### Screening crystals that contain magnesium by effective electron mass

Which of 11 crystals that contain magnesium gives an effective electron mass of 0.833 mₑ? We accept results within 0.030 mₑ. Calculations use r2SCAN in the unnamed code, one candidate at a time.

Earlier calculations give the band gap of each candidate. The table below lists them.

```
candidate            band gap (eV)
MgZn2PbTe4 (P-4m2)           1.060
MgGeO2 (P2_1/m)              2.800
MgCdH3F (Amm2)               2.363
MgAl4As4Se (R3m)             1.728
Ca2MgS3 (Cc)                 4.037
Mg2Zn3SeS4 (I-4m2)           2.962
Mg2CdHg3O6 (C2/m)            1.833
Mg5Hg2Te6Se (Imm2)           1.628
MgMnF6 (Fm-3m)               3.032
Mg2ZnHgS4 (I-42m)            2.186
Mg2Zn2HgSe5 (I-4m2)          1.405
```

We pick candidates using earlier results for crystals that contain magnesium. In that group, band gaps and effective electron masses mostly rise together. First up is Mg2ZnHgS4, with an effective electron mass of 0.224 mₑ. The result is below the target. The next candidate should have a larger band gap. We take MgMnF6, whose band gap is 3.032 eV, and get 1.589 mₑ. Drawing a straight line through the last two results gives a band gap of about 2.563 eV. We pick MgCdH3F, whose band gap of 2.363 eV is closest. It gives 0.436 mₑ. A linear estimate from the last two points suggests a band gap near 2.593 eV. The closest remaining crystal is MgGeO2, at 2.800 eV. The result is 0.823 mₑ. This is the crystal the search was after. It took four runs to find it.